Searching crystals that contain silicon for a target formation energy

One candidate at a time, calculations with r2SCAN in GPAW determine the formation energy until one of 13 crystals that contain silicon gives -0.561 eV/atom within 0.100 eV/atom.

Earlier calculations give the volume per atom of each candidate, as the following table lists.

```
candidate          volume per atom (Å³)
SiGe6Pb (Amm2)                     24.5
Ti3WSi2Ge2 (Pm)                    15.3
ZrNiRuSi2 (I-4m2)                  14.5
HfTi3Si8 (Amm2)                    14.8
HfSi2C3 (P3m1)                     12.2
Si6Ge3Sn2C (Cm)                    21.1
Si7Ge (P-43m)                      20.5
SiGeO4 (P321)                      16.7
Ta3Si5 (P4/mmm)                    15.0
ZrHfV2Si4 (Pmm2)                   15.7
Si11Sn (C2)                        21.2
SiO2 (P3_221)                      12.7
TiSi2GeO8 (Imm2)                    8.9
```

In earlier results for crystals that contain silicon, the formation energy is mostly higher when the volume per atom is larger. The candidates are chosen with this in mind. The first candidate is Ti3WSi2Ge2. Its formation energy is -0.310 eV/atom. That is too high, so the next candidate has a smaller volume per atom: ZrNiRuSi2, with a volume per atom of 14.5 Å³. It gives -0.818 eV/atom. Too low. A candidate with a larger volume per atom follows, namely Ta3Si5 at 15.0 Å³, and yields 0.165 eV/atom. The result exceeds the target. The search moves to a smaller volume per atom and takes HfTi3Si8 (14.8 Å³), which gives -0.539 eV/atom. This matches the target of -0.561 eV/atom, and the search ends after four runs.